The task is to pick, from 8 crystals of space group I-43m, a crystal whose minimum optical phonon frequency is 155.9 cm⁻¹, within 4.0 cm⁻¹. The minimum optical phonon frequency is computed with PBE in VASP 6.6.1, one candidate after another. The table below lists the volume per atom of each candidate, as known from earlier calculations.

| candidate | volume per atom (Å³) |
|---|---|
| NbTl3Se4 | 32.5 |
| Na3NbSe4 | 26.4 |
| VTl3Se4 | 30.9 |
| Na3TaSe4 | 26.6 |
| Si | 22.4 |
| Mg4Al6SO12 | 13.9 |
| Na3PSe4 | 25.1 |
| TaTl3Se4 | 32.8 |

For crystals of space group I-43m, earlier results show that those with a larger volume per atom mostly have a lower minimum optical phonon frequency. That helps decide which candidate to try next.

1. The first candidate, TaTl3Se4, gives 25.8 cm⁻¹.
2. That falls short, so the next candidate is Mg4Al6SO12, with a smaller volume per atom of 13.9 Å³. Its result is 153.3 cm⁻¹.

So this is the one, and the search ends after two runs.